The formation energy of HfTiN2Cl2 (P2_1/m) should come to −1.744 eV/atom, within 0.006 eV/atom. Runs with SevenNet-0+D3(BJ) in SevenNet 0.13.0 search for the share of Cl replaced by Br that gives it. The only available settings are 0, 25, 50, 75 and 100 %.

Starting at 50 % gives −1.773 eV/atom.

This is below the target. With a single run the direction is unclear, so 75 % is tried next: −1.746 eV/atom. With this result inside the tolerance, the search is complete.